This section describes a search: at which share of Sn replaced by Al does the volume per atom of TiWSn4 (Fdd2) come to 19.532 Å³, within 0.080 Å³? The calculations were done with PET-OMAD-S, using UPET. The choice is limited to 0, 25, 50 and 75 %. Runs at other settings are not possible.

At 0 %, the first calculation gives 20.796 Å³. Because the first run already sat at the end of the range and came out too high, every remaining setting lies on one side of it. We therefore continued with 50 % and obtained 19.538 Å³. This is within the tolerance, so the search ends here.